Screening films that contain silver for a given electron affinity

Among 11 films that contain silver, a crystal with an electron affinity of 4.70 eV is sought, with a tolerance of 0.09 eV. Each candidate is calculated in turn, using r2SCAN in VASP.

For each candidate, the band gap is available from earlier calculations. The table that follows gives these values.

```
candidate        crystal structure    film  band gap (eV)
InAgSe2(110)                 I-42d  13.1 Å            1.2
Ag2CO3(001)                 P2_1/m   4.9 Å            1.8
SrAgAs(11-20)             P6_3/mmc   4.4 Å            0.8
TaAgS3(110)                   Cmcm  13.0 Å            0.3
CdAg2SiTe4(100)              I-42m   6.3 Å            1.8
GaInAg2Se4(100)                I-4  15.0 Å            0.7
Ag2S3(010)                    Fdd2  12.3 Å            1.7
InAgS2(010)                 Pna2_1  12.3 Å            1.5
Ag4WO4(001)                 I4/mmm   4.8 Å            1.6
LuAgSe2(001)            P2_12_12_1  13.4 Å            1.7
CuAgS(010)                    Pnma   4.0 Å            2.6
```

Within films that contain silver, earlier results show a trend. Those whose band gap is larger mostly have an electron affinity that is smaller. This trend guides which candidate is taken next.

1. The first calculation is for GaInAg2Se4(100). It yields an electron affinity of 5.23 eV.
2. Since the result lies above the target, a crystal with a larger band gap is taken next: InAgSe2(110), at 1.2 eV, which gives 4.66 eV.

The result meets the target of 4.70 eV within the tolerance. This crystal is the one sought, and the search ends after two runs.